We determine the strain along [0001] under uniaxial stress for which the band gap of GaIn2As2P (P3m1) equals 0.49 eV within 0.01 eV, and we do so by running HSEsol calculations in VASP. The crystal structures come from an earlier relaxation with PBEsol. Only the settings 0, +1, +2 and +3 % are open to us for calculations.

The search starts at +3 %, where the result is 0.41 eV.

I start at one end of the range, and the result falls short. This leaves settings on one side only. With +1 %, the value becomes 0.56 eV.

A straight line through the last two runs reaches the target at about +1.9 %. The nearest available setting is +2 %, which gives 0.49 eV.

This meets the target of 0.49 eV within the tolerance, and the search finishes after three runs.